## The biaxial strain in the (10-10) plane that gives Na2Sb4O11 (R-3c) a chosen mean nearest-neighbour distance

Calculations with PBEsol, run in Quantum ESPRESSO, were used to find the biaxial strain in the (10-10) plane that brings the mean nearest-neighbour distance of Na2Sb4O11 (R-3c) to 2.038 Å, allowing a deviation of 0.001 Å. Calculations for this entry are available only at -1, 0, +1 and +2 %.

A first calculation at +1 % returns 2.053 Å.

Given that stretching a crystal usually moves its atoms apart, a result that is too high calls for a move toward -1 %. The run there gives 2.038 Å. The value is close enough to the target of 2.038 Å, which ends the search after two runs.